Which of 11 films with (100) faces that contain oxygen has an electron affinity of 2.05 eV, within 0.10 eV? We calculate the electron affinity with RPBE in SIESTA 5.4.2, one candidate at a time. PBEsol provides the relaxed crystal structures that these calculations start from. The table below lists the band gap of every candidate, taken from earlier calculations.

| candidate | crystal structure | film | band gap (eV) |
|---|---|---|---|
| Ga2O3(100) | C2/m | 11.9 Å | 2.3 |
| SiO2(100) | P2_1 | 13.1 Å | 1.7 |
| Sr2MgB2O6(100) | C2/m | 3.9 Å | 3.1 |
| LaCuSeO(100) | P4/nmm | 4.0 Å | 1.3 |
| ZrO2(100) | P4_2/nmc | 7.2 Å | 3.4 |
| Nb2O5(100) | C2/m | 12.9 Å | 1.2 |
| AlIn2Cu3O6(100) | C2/m | 15.2 Å | 0.5 |
| HfTiO4(100) | C2/m | 10.1 Å | 2.3 |
| YCrO3(100) | Pnma | 11.1 Å | 0.6 |
| Mg5ZnO6(100) | C2/m | 19.0 Å | 3.6 |
| TiGeO4(100) | Cmmm | 9.6 Å | 1.1 |

To choose among the candidates, the search uses what earlier results show for films with (100) faces that contain oxygen, namely that a larger band gap mostly comes with a smaller electron affinity.

The first candidate, SiO2(100), gives 4.68 eV. Too high, so we pick a crystal with a larger band gap, namely ZrO2(100) at 3.4 eV. It yields 2.08 eV. With this result, the search has found the crystal it needs.